Finding the share of Sb replaced by P at which Al5Sb4As (Cm) reaches a chosen mean nearest-neighbour distance

Using GPAW with PBEsol, several runs were made to find the share of Sb replaced by P at which Al5Sb4As (Cm) has a mean nearest-neighbour distance of 2.403 Å, allowing a difference of 0.008 Å. It should be kept in mind that runs are possible only at 0, 37.5, 62.5, 75 and 100 %.

The search starts at 37.5 %, where the result is 2.475 Å.

This is too high, and one run alone does not show which way to go, so a second run is made at 75 %. It gives 2.407 Å.

This is within the tolerance of the target, so the search ends here.